Using SIESTA 5.4.2 with PBEsol+D3(BJ), I determine which of 12 crystals of space group Cm has a formation energy of -0.998 eV/atom, to within 0.070 eV/atom, by calculating one candidate after another. From earlier calculations I already have the mean nearest-neighbour distance for every candidate:

\begin{tabular}{lr}
\hline
candidate & mean nearest-neighbour distance (Å) \\
\hline
In5Sb2As3 & 2.662 \\
Ga2SeS & 2.376 \\
Al2SeS & 2.355 \\
Ga3InO6 & 1.895 \\
GaIn4Sb3As2 & 2.618 \\
Al3In2Sb2As3 & 2.531 \\
Al5Sb2As3 & 2.493 \\
AlGa2InO6 & 1.863 \\
GaInH6N2F6 & 1.478 \\
SnSeS & 2.627 \\
AlGaInN3 & 1.943 \\
Al3GaIn2N6 & 1.937 \\
\hline
\end{tabular}

Earlier results for crystals of space group Cm show that those with a larger mean nearest-neighbour distance mostly have a higher formation energy. I use this to guide the choice of the next candidate.

I start with AlGa2InO6. Its formation energy comes out as -2.218 eV/atom. With the result below the target, I go to a larger mean nearest-neighbour distance and calculate Al5Sb2As3 (2.493 Å). It gives -0.225 eV/atom. From a straight line through the previous two points, I expect the target at a mean nearest-neighbour distance of roughly 2.249 Å. I calculate Al2SeS (2.355 Å), the nearest one left, and obtain -0.790 eV/atom. Since the result exceeds the target, I choose AlGaInN3, with a smaller mean nearest-neighbour distance of 1.943 Å. It yields -0.872 eV/atom. The value is above the target. I move to Ga3InO6, whose mean nearest-neighbour distance is smaller (1.895 Å), and obtain -1.887 eV/atom. The value is below the target. I move to Al3GaIn2N6, whose mean nearest-neighbour distance is larger (1.937 Å), and obtain -1.009 eV/atom. The calculation for Al3GaIn2N6 gives -1.009 eV/atom, which meets the target of -0.998 eV/atom. The search is finished after six runs.